There are 10 crystals of space group P4/mmm that contain chlorine to choose from. We want one with an effective electron mass of 0.37 mₑ, give or take 0.01 mₑ. Each candidate is calculated in turn with PBE in Quantum ESPRESSO 7.5. Earlier calculations supply one number per candidate: its minimum direct gap. The table gives these numbers.

| candidate | minimum direct gap (eV) |
|---|---|
| YBi2ClO4 | 1.7 |
| K2PtCl4 | 1.8 |
| LiCuCl2 | 1.8 |
| CsPbBrCl2 | 1.9 |
| CsPbICl2 | 1.7 |
| CsRbCl2 | 4.9 |
| Cs2SnPbCl6 | 1.5 |
| BaSrCl4 | 5.1 |
| Cs2BaPbCl6 | 2.9 |
| K2BrCl | 4.6 |

Earlier results for crystals of space group P4/mmm that contain chlorine show a pattern. Those with a larger minimum direct gap mostly have a larger effective electron mass. This guides the choice of the next candidate.

The search begins with BaSrCl4. The calculation gives 0.49 mₑ. Too high. CsRbCl2 has a smaller minimum direct gap, namely 4.9 eV, so it comes next. It gives 0.37 mₑ. This crystal is the one that was sought, and the search stops.